The strain normal to the plane of VW3 (Cmmm) was to be brought to -0.90 %, within 0.09 %, by choice of the biaxial strain in the (001) plane. The runs used PBEsol in VASP. Runs were possible only at the following settings: -1, -0.5, +0.5 and +1 %.

The search began at +0.5 %, which gave -0.47 %.

The result up to this point was too high, and a crystal that is stretched in a plane usually gets thinner across it. The search therefore went on with +1 %, which gave -0.95 %.

The result fell within the tolerance, and no further runs were needed.